### Selecting a crystal with a prescribed band gap from crystals of four elements

Among 13 crystals of four elements, the aim is to find one whose band gap equals 0.985 eV to within 0.090 eV. Candidates are calculated one after another with LDA in GPAW 26.7.0. The crystal structures used in these calculations had previously been relaxed with HSE06.

The table below lists each candidate together with its mean atomic mass, which is known beforehand.

| candidate | structure | mean atomic mass (u) |
|---|---|---|
| Ba4BiPSe | I4mm | 124.0 |
| Ba3HfTi2O9 | P-3m1 | 55.3 |
| Mg2TiGeO6 | C2/m | 26.5 |
| MgSnBiP | I2_12_12_1 | 95.7 |
| Li8GeSnO8 | Amm2 | 20.8 |
| CaInAgSe3 | Cm | 83.3 |
| AlGa4In3As8 | Pm | 78.1 |
| AlAuHg2S4 | I-42m | 94.2 |
| ZnSiSbAs | I2_12_12_1 | 72.5 |
| Zn2AlAgSe4 | I-42m | 72.7 |
| MgGa2SiAs4 | I-42m | 61.4 |
| Cu2HgSiS4 | I-42m | 60.5 |
| Lu4GeSnTe2 | I-4 | 143.3 |

For crystals of four elements, earlier results indicate that the mean atomic mass and the band gap mostly move in opposite directions: a higher mean atomic mass tends to accompany a smaller value of band gap. The choice of candidates follows this. Starting with Ba3HfTi2O9, the band gap is found to be 2.114 eV. The result lies above the target. The search therefore moves to AlAuHg2S4, whose mean atomic mass is higher at 94.2 u, and obtains 0.000 eV. From a linear estimate, the target corresponds to a mean atomic mass of about 76.1 u. The search continues with AlGa4In3As8, whose mean atomic mass of 78.1 u is nearest, and obtains 0.000 eV. The result lies below the target. The search therefore moves to Cu2HgSiS4, whose mean atomic mass is lower at 60.5 u, and obtains 0.431 eV. After four runs, the search is closed without a result. The rule used to guide it, combined with the values found, requires a mean atomic mass between 55.3 u and 60.5 u, and none of the candidates not yet tried lies in that range. Of the crystals computed, Cu2HgSiS4 came closest, with 0.431 eV.